Finding the biaxial strain in the (100) plane that gives AgInTe2 (P-42_1m) a target volume per atom

At what biaxial strain in the (100) plane does the volume per atom of AgInTe2 (P-42_1m) come to 30.24 Å³, within 0.05 Å³? To find out, we ran PBE calculations in VASP 6.6.1 at several settings. Only the settings 0, +1.5, +3 and +4.5 % are available for runs, so the search is limited to these.

At 0 %, the first calculation yields 29.86 Å³.

Our current value is too low. Physics points the way here: stretching a crystal usually gives it more volume. Following that, we moved to +3 % and obtained 30.55 Å³.

A linear estimate based on the last two runs suggests about +1.7 %, so the next run is at +1.5 %, which comes out at 30.22 Å³.

With that, the result sits within the tolerance of the target, and the search closes after three runs.